**A survey of films that contain gallium for a chosen surface energy**

Which of 10 films that contain gallium has a surface energy of 1.09 J/m², within 0.06 J/m²? To find out, the surface energy is calculated for one candidate at a time with r2SCAN in the unnamed plane-wave code.

Before the search begins, it helps to recall the mean nearest-neighbour distance of each candidate, which earlier calculations have already provided. These values are given in the following table.

\begin{tabular}{lrrr}
\hline
candidate & crystal structure & film & mean nearest-neighbour distance (Å) \\
\hline
GaCdSbSe(11-20) & R3m & 10.8 Å & 2.5400 \\
Ga4BSb2As3(11-20) & R3m & 8.0 Å & 2.3858 \\
Ti2GaC(10-10) & P6\_3/mmc & 13.2 Å & 2.2494 \\
GaBiTeO6(11-20) & P312 & 5.2 Å & 1.8914 \\
Y2ScGaN4(11-20) & R3m & 4.9 Å & 2.0368 \\
AlGa2SbAs2(11-20) & P3m1 & 10.3 Å & 2.4728 \\
Ga2AsP(11-20) & R3m & 9.8 Å & 2.3637 \\
AlGa3P2N2(010) & Cm & 3.5 Å & 1.9474 \\
Ga4SbAsP2(11-20) & R3m & 4.1 Å & 2.3456 \\
GaNiPdAs(100) & Pmn2\_1 & 3.5 Å & 2.2978 \\
\hline
\end{tabular}

In earlier results for films that contain gallium, a larger mean nearest-neighbour distance has mostly been accompanied by a lower surface energy. We use this trend to decide which of the candidates to examine.

The first candidate is AlGa3P2N2(010), and its surface energy comes out as 0.67 J/m². That result is too low, so a crystal with a smaller mean nearest-neighbour distance comes next: GaBiTeO6(11-20), whose mean nearest-neighbour distance is 1.8914 Å. It gives 1.12 J/m². Because this result meets the target of 1.09 J/m² within the tolerance, this crystal is the one the search was after.